The aim is the biaxial strain in the (001) plane that brings the density of Co2NiRh (Pmm2) to 9.647 g/cm³ within 0.010 g/cm³. The calculations use MACE-MPA-0 in MACE. Calculations are available only at -0.75, 0, +0.75 and +1.5 %.

A first run at 0 % returns 9.740 g/cm³. It is known that stretching a crystal usually lowers its density. As the result was too high, the search moved to +0.75 % and obtained 9.653 g/cm³. The target of 9.647 g/cm³ is thus met within the tolerance, and the search stops here.